The goal is the pressure at which CaTi2PbO6 (P4/mmm) has a band gap of 2.351 eV, to within 0.005 eV. Each run uses r2SCAN in VASP. The geometries come from an earlier relaxation with PBEsol. The available settings are 0, 2, 4 and 8 GPa. No others can be computed.

We start at 2 GPa and get 2.366 eV.

The result lies above the target. Which way to move is not yet clear, so a second run follows at 0 GPa. It gives 2.340 eV.

The search ends without a match. The target, 2.351 eV, lies between the results for 0 GPa and 2 GPa, and both miss the tolerance. Closest: 0 GPa, giving 2.340 eV. Linear interpolation puts the target near 0.8 GPa.